Calculations with PBE in GPAW are run on one candidate at a time to find which of 14 crystals that contain manganese has a volume per atom of 18.60 Å³, within 0.50 Å³. The mean atomic mass of each candidate is already known and is listed below.

```
candidate	structure	mean atomic mass (u)
LaMnSi2	Cmcm	62.5
Mn3SnC	Pm-3m	59.1
MnTe2	Pa-3	103.4
MnAl2Fe	P4/mmm	41.2
MnAuSb	half-Heusler	124.6
MnAuSb	I-4m2	124.6
Mn2ZnTe4	spinel	98.0
MnGa4	Im-3m	66.8
MnAuSi	half-Heusler	93.3
Mn4H5	P-42m	25.0
MnCo2Ge	Heusler	61.4
MnS	NiAs type	43.5
VMnBi2	P-3m1	131.0
MnAu4O4	I-42m	100.8
```

For crystals that contain manganese, earlier data link a higher mean atomic mass to a larger volume per atom in most cases, and this steers the selection. Starting with MnCo2Ge, the calculated volume per atom is 11.83 Å³. Below target. Next is MnTe2, whose mean atomic mass is higher, at 103.4 u. It returns 24.54 Å³. The straight line through the two latest results meets the target at a mean atomic mass near 83.8 u. The next candidate, MnAuSi (93.3 u), returns 18.14 Å³. The search ends with MnAuSi: 18.14 Å³, within tolerance, after three runs.